### Tuning the density of states near the Fermi level of Ni3C (R-3c) by share of Ni replaced by Pd

The aim is to find the share of Ni replaced by Pd that brings the density of states near the Fermi level of Ni3C (R-3c) to 0.58 states/eV per atom, to within 0.01 states/eV per atom. Calculations use r2SCAN+rVV10 in the unnamed code. Before these calculations, the crystal structures were relaxed with r2SCAN. We can run at 0, 16.7, 50, 83.3 and 100 % only.

The first run, at 83.3 %, gives 0.41 states/eV per atom. Too low so far. To find the right direction, a second run at 50 % is made, giving 0.48 states/eV per atom.

Next, a linear estimate: about 2 %. The nearest available setting is 0 %, and it gives 0.58 states/eV per atom. This lies within the tolerance of the target, so the search ends after three runs.